## A target volume per atom among crystals of four elements

Calculations with PBE in VASP search 11 crystals of four elements for a volume per atom of 15.481 Å³, within 0.400 Å³. One candidate is calculated at a time.

For all candidates, the mean atomic mass is known in advance. The values are as follows.

\begin{tabular}{lrr}
\hline
candidate & structure & mean atomic mass (u) \\
\hline
ZrHfGe2O8 & P2 & 45 \\
PdPt3Si3Ge & Pm & 106 \\
Nd2Fe3Cu9P7 & P-6 & 59 \\
LiCu3Ru2S6 & C2/m & 49 \\
Sr4ZrTi3O12 & Im-3m & 39 \\
Cs2TiWI6 & P-3m1 & 126 \\
SmMnSiB3 & Pbam & 44 \\
LaYNb2O8 & I-4 & 45 \\
GaInSnO5 & P2/m & 48 \\
Mn2CoAuP2 & Pmn2\_1 & 71 \\
AlGa3In3P7 & R3m & 57 \\
\hline
\end{tabular}

Earlier results for crystals of four elements show that those with a higher mean atomic mass mostly have a larger volume per atom. This trend guided the choice of candidates. Mn2CoAuP2 is calculated first. Its volume per atom comes out as 13.803 Å³. This is too low. A crystal with a higher mean atomic mass is next. This is PdPt3Si3Ge, with a mean atomic mass of 106 u. It gives 15.668 Å³. This crystal is therefore the one sought.